Setting the strain normal to the plane of MgCd2HgSe4 (I-42m) by biaxial strain in the (001) plane

Objective: find the biaxial strain in the (001) plane at which the strain normal to the plane of MgCd2HgSe4 (I-42m) reaches −1.920 %, within 0.300 %. Method: OFR2 calculations in VASP 6.6.1. The accessible settings are limited to -2.4, -1.2, +1.2 and +2.4 %.

The search starts at −2.4 %, which gives 3.372 %. A crystal that is stretched in a plane usually gets thinner across it. With the value too high, this points to −1.2 % as the next setting. Result: 1.697 %. Drawing a straight line through the last two points puts the target near +1.4 %. The run at +1.2 %, the closest available setting, gives −1.773 %. This is within tolerance of the target, and the search ends.